# Finding the biaxial strain in the (001) plane that gives AlGaO3 (Cm) the wanted band gap

At which biaxial strain in the (001) plane does the band gap of AlGaO3 (Cm) come to 4.748 eV, within 0.020 eV? We answer this with calculations using HSE06@PBE in GPAW 26.7.0. Before these calculations, the structures were relaxed with a different method, PBE. Calculations were possible only at -1.6, -0.8, 0, +0.8 and +1.6 %.

The first run, at -0.8 %, gives 4.839 eV. Since the value is too high and one run leaves the direction open, we add a run at 0 %, giving 4.760 eV. The result is within the tolerance, so the search is complete after two runs in total.